For In2CdGeO6 (P-6m2), the pressure is sought at which the density equals 6.46 g/cm³ within a tolerance of 0.02 g/cm³. The calculations use r2SCAN in VASP 6.6.1. At settings other than 0, 2.5, 5, 7.5 and 10 GPa, no runs could be done.

A first run is made at 5 GPa. It gives 6.69 g/cm³. It is known that pressure raises the density. With the current value too high, the search therefore moves to 0 GPa, where the result is 6.46 g/cm³. The result therefore agrees with the target of 6.46 g/cm³ within the tolerance, and no further run is needed.